Here it is shown how the share of Te replaced by Se can be found at which the volume per atom of BeTe (zinc blende) equals 16.91 Å³ to within 0.20 Å³. Each run is a calculation with GFN1-xTB in tblite. It should be kept in mind that runs are possible at 0, 25, 50, 75 and 100 % and at no other settings.

The search is started at 25 %, where 20.38 Å³ is obtained. This value is too high. From a single run it cannot be told in which direction to go, so a second run is made at 50 %. It gives 19.31 Å³. Since the last step was in the right direction but too short, the next run is made at 100 %, further along. It gives 17.01 Å³. The target is therefore met within the tolerance, and the search ends here after three runs.